Our question concerns Ta2Cd2O7 (Fd-3m): which strain along [110] under uniaxial stress yields a minimum direct gap of 2.423 eV within 0.007 eV? We proceed by running PBEsol calculations in SIESTA 5.4.2. Calculations are available only at 0, +1, +2 and +3 %, so the answer has to be one of these settings.

At +3 %, the starting point, the result is 2.331 eV.

Too low at the outermost setting: the remaining candidates all lie on one side. Moving to +1 %, we obtain 2.420 eV.

Since this is within the tolerance of the target value, the search is complete after two runs.